Screening of crystals that contain hafnium for a target phonon-limited resistivity at 300 K

Which of 11 crystals that contain hafnium has a phonon-limited resistivity at 300 K of 13 μΩ cm, within 2 μΩ cm? The phonon-limited resistivity at 300 K is calculated with PBEsol in the unnamed plane-wave code, one candidate at a time.

Each candidate's Fermi velocity, as found in earlier calculations, appears in the table below.

```
candidate  structure  mean Fermi velocity (×10⁵ m/s)
HfZn3          Fm-3m                             5.8
Hf2CN            R3m                             5.3
HfMoPC          P3m1                             3.2
Hf2AlCu       P4/mmm                             3.9
HfMoCN          P3m1                             3.6
ZrHfCO          P3m1                             4.2
Hf2PC          P-3m1                             3.4
HfNbSi          P3m1                             4.5
HfCd3         I4/mmm                             4.5
HfB        rock salt                             7.0
Hf2Au         I4/mmm                             4.9
```

The search is guided by a trend seen in earlier results for crystals that contain hafnium: where the Fermi velocity is higher, the phonon-limited resistivity at 300 K is mostly lower.

The search starts with Hf2AlCu, which gives 32 μΩ cm. To lower the result, a crystal with a higher Fermi velocity is taken: Hf2Au (4.9 ×10⁵ m/s). Its result is 27 μΩ cm. Since the value lies above the target, HfZn3 is chosen next for its higher Fermi velocity of 5.8 ×10⁵ m/s. It yields 21 μΩ cm. A straight line through the last two results puts the target at a Fermi velocity of about 7.0 ×10⁵ m/s. Of the crystals left, HfB comes nearest (7.0 ×10⁵ m/s) and gives 9 μΩ cm. No untried candidate has a Fermi velocity between 5.8 ×10⁵ m/s and 7.0 ×10⁵ m/s, the range in which the results and the search rule place the wanted crystal. The search therefore stops without a find. Of the crystals computed, HfB came closest, at 9 μΩ cm.